Our task is to locate the biaxial strain in the (11-20) plane that brings the mean nearest-neighbour distance of TiO2 (P3_221) to 1.8114 Å, within 0.0005 Å, by means of PET-OMAD-S calculations in UPET. Runs may be carried out at -2.4, -1.2, 0, +1.2 and +2.4 %, and at no other settings.

The first run, at 0 %, gives 1.8049 Å. Because stretching a crystal usually moves its atoms apart, a result that is too low tells us on which side of the current setting to look. The next run uses +1.2 % and yields 1.8078 Å. A straight line through the last two runs reaches the target at about +2.7 %. The nearest available setting is +2.4 %, which gives 1.8113 Å. The result therefore meets the target within the tolerance. In total, three runs were needed.